Screening of films that contain scandium for density of states near the Fermi level

Which of 12 films that contain scandium has a density of states near the Fermi level of 0.666 states/eV per atom, within 0.040 states/eV per atom? To answer this, the density of states near the Fermi level is calculated for one candidate at a time with r2SCAN in the unnamed code. Earlier calculations give the mean nearest-neighbour distance of each candidate, as listed below.

```
candidate         crystal structure                     film  mean nearest-neighbour distance (Å)
ScHfCu2(110)                 P4/mmm                    6.8 Å                                 2.69
YScPb(100)                   I4/mmm                    4.5 Å                                 3.04
La3ScGe3(11-20)               P-6m2                    4.7 Å                                 2.83
Th3ScSi2Ge2(010)                  –  12 Å, Sc at the surface                                 2.82
ScAgGe(10-10)                 P-62m                    3.9 Å                                 2.66
ScZrGa2Ge2(010)                Amm2                    7.7 Å                                 2.73
Sc5As4Se(110)                  I4/m                    6.0 Å                                 2.61
ScNbSi2(010)                 Pmc2_1                   10.4 Å                                 2.52
ScNb2VB4(010)                  Amm2                    6.6 Å                                 2.03
ScTe(11-20)               NiAs type                   14.1 Å                                 2.89
La2Lu3Sc(11-20)                   –  11 Å, Sc at the surface                                 3.42
ScIn3C3(11-20)                P-6m2                    9.5 Å                                 2.16
```

For films that contain scandium, earlier results indicate that the density of states near the Fermi level is mostly higher where the mean nearest-neighbour distance is larger. This trend guides the choice.

As a starting point, ScIn3C3(11-20) is calculated, giving a density of states near the Fermi level of 0.372 states/eV per atom. Since the result falls short of the target, the next candidate is ScNbSi2(010), with a larger mean nearest-neighbour distance of 2.52 Å. Its result is 0.654 states/eV per atom. The result matches the target of 0.666 states/eV per atom within the tolerance, so this is the crystal that was looked for.